For Mo2SbS2 (P2_1/m), we search for the share of Mo replaced by Re that brings the mean nearest-neighbour distance to 2.4258 Å, allowing a deviation of 0.0020 Å. All runs use PBE in VASP. Only the following settings are available for runs: 0, 25, 50, 75 and 100 %.

At 25 %, the starting point, the result is 2.4525 Å. This is too high, and one run cannot tell us which way to go. A second run at 50 % gives 2.4409 Å. If the value changes linearly, the target lies at about 83 %. So we take 75 %, the nearest setting, and find 2.4333 Å. The linear estimate from the last two runs is about 100 %. The nearest setting we can use is 100 %, and it yields 2.4265 Å. This result is close enough to the target of 2.4258 Å, and we stop here after four runs.